Here we search 10 crystals of space group Pm-3 for one with a mean nearest-neighbour distance of 2.363 Å, with a tolerance of 0.020 Å. Each step is a PET-OMat-S calculation in UPET 0.3.1 for a single candidate. The table below gives the mean atomic mass of each candidate, which we know beforehand.

| candidate | mean atomic mass (u) |
|---|---|
| AlPtW6 | 165.6 |
| V6SiSn | 56.6 |
| Nb6GaSn | 93.2 |
| Mn6FePd | 61.5 |
| Nb6SnPb | 110.4 |
| Nb6InSn | 98.9 |
| V6CoRh | 58.4 |
| Mn6FeCu | 56.1 |
| Nb6AlSn | 87.9 |
| AlGaMo6 | 84.1 |

For crystals of space group Pm-3, earlier results suggest that a higher mean atomic mass usually goes with a larger mean nearest-neighbour distance. This helps us decide which candidate to try. Starting with V6CoRh, we get a mean nearest-neighbour distance of 2.400 Å. The result is above the target. Following the rule of thumb, we move to a lower mean atomic mass and choose Mn6FeCu (56.1 u), which gives 2.297 Å. We are below the target, so we go to V6SiSn, whose mean atomic mass of 56.6 u is higher. This gives 2.368 Å. We are now close enough to the target of 2.363 Å, and this crystal is the one we wanted.